**Screening crystals that contain antimony by elastic constant C12**

The search is among 10 crystals that contain antimony. The target is an elastic constant C12 of 50.3 GPa, within 1.0 GPa. Calculations are made singly, with PET-MAD-S 1.6 in UPET.

For each candidate, mean nearest-neighbour distance has already been calculated. The results are given in the table.

```
candidate,structure,mean nearest-neighbour distance (Å)
AlGa2SbAs2,I-4m2,2.504
Al4SbP3,P-43m,2.430
In4BSb2P3,R3m,2.491
Al4GeSb2Se,I-42m,2.523
ZnSnSbAs,R3m,2.597
AlIn2Sb2N,I-4m2,2.454
Al2GaInSb4,P-4m2,2.693
AlGa2Sb2P,P3m1,2.510
AlIn2Sb3,I-4m2,2.756
Ba2NbSbS6,P-3m1,2.675
```

Earlier results for crystals that contain antimony show that those with a larger mean nearest-neighbour distance mostly have a lower elastic constant C12. This is used to guide the choice.

The first candidate is AlIn2Sb2N. Its elastic constant C12 comes out as 44.6 GPa. The result is too low. A smaller mean nearest-neighbour distance is therefore sought. Al4SbP3 is chosen (2.430 Å), and it gives 50.1 GPa. The crystal sought has therefore been found.